# The biaxial strain in the (001) plane at which ZrHfO4 (I4_1/a) reaches a target minimum direct gap

Which biaxial strain in the (001) plane yields a minimum direct gap of 3.91 eV (within 0.02 eV) for ZrHfO4 (I4_1/a)? We answer with PBE calculations in GPAW. The set of possible settings consists of 0, +1, +2 and +3 % and nothing in between.

The search begins at +1 %, which gives 4.25 eV. Since the value is too high and the direction unknown, we add a run at 0 %. It returns 4.39 eV. The linear estimate from the last two runs points to about +3.4 %. We run at +3 %, the closest available setting, and obtain 3.90 eV. This matches the target 3.91 eV within the tolerance, so no further run is needed. The search uses three runs.